Which of 9 crystals that contain fluorine has an isotopically pure lattice thermal conductivity at 300 K of 5.0 W/(m K), within 0.1 W/(m K)? We calculate the isotopically pure lattice thermal conductivity at 300 K with PBEsol in GPAW 26.7.0, one candidate at a time.

From earlier calculations, we already know the transverse speed of sound of each candidate. They are listed here.

```
candidate         structure  transverse speed of sound (km/s)
CdF2               fluorite                              2.19
CaHgF4               P4/mmm                              2.12
CaClF                P4/nmm                              3.09
Cs2NaInF6             Fm-3m                              2.02
KMgF3      cubic perovskite                              3.88
MgF2                 rutile                              4.02
KF                rock salt                              2.65
CsCaF3     cubic perovskite                              2.64
RbMgF3     cubic perovskite                              3.38
```

For crystals that contain fluorine, earlier results suggest that a higher transverse speed of sound usually goes with a higher isotopically pure lattice thermal conductivity at 300 K. This helps us decide which candidate to try.

1. Starting with Cs2NaInF6, we get an isotopically pure lattice thermal conductivity at 300 K of 1.1 W/(m K).
2. We are below the target, so we go to CsCaF3, whose transverse speed of sound of 2.64 km/s is higher. This gives 2.4 W/(m K).
3. From a linear estimate through the last two points, the target lay near a transverse speed of sound of 3.88 km/s. The nearest candidate left was KMgF3, with 3.88 km/s. Its result was 6.1 W/(m K).
4. A linear estimate from the last two results suggests a transverse speed of sound of about 3.51 km/s. Among the crystals still left, RbMgF3 is nearest, at 3.38 km/s. Its result is 5.0 W/(m K).

This is within the tolerance of the target, so this crystal is the one we were looking for.